Which biaxial strain in the (001) plane gives ZrBr4 (P2/c) a density of 4.31 g/cm³, to within 0.02 g/cm³? This is determined by calculations with r2SCAN+D3(BJ) in VASP. The choice of setting is restricted to -3, -1.5, 0, +1.5 and +3 %.

The search begins at 0 %, which gives 4.20 g/cm³.

The current value is too low. Since stretching a crystal usually lowers its density, the next run uses -3 %, which gives 4.35 g/cm³.

A straight line through the last two runs reaches the target at about -2.2 %. The nearest available setting is -1.5 %, which gives 4.30 g/cm³.

This is within the tolerance, and the search ends after three runs.